Which share of Ti replaced by Ge brings the lattice parameter c of TiO2 (P6_222) to 6.13 Å? We accept anything within 0.02 Å. To find out, we run rigid-ion Morse in LAMMPS 22 Jul 2025. There are runs at 0, 33.3, 66.7 and 100 %. Those are the only settings we can use.

First try: 0 %. That gives 6.27 Å. With the extreme setting yielding an excessive value in the first run, the remaining candidates all lie on a single side. The subsequent calculation at 33.3 % returns 6.18 Å. Draw a straight line through the last two runs. It hits the target at about 52 %. The nearest setting we can use is 66.7 %, and it gives 6.10 Å. The search ends without a match. The results for 33.3 % and 66.7 % lie on either side of 6.13 Å. These settings are neighbours, and neither is within the tolerance. 66.7 % is closest, with 6.10 Å. Between them, a straight line crosses the target at about 54 %.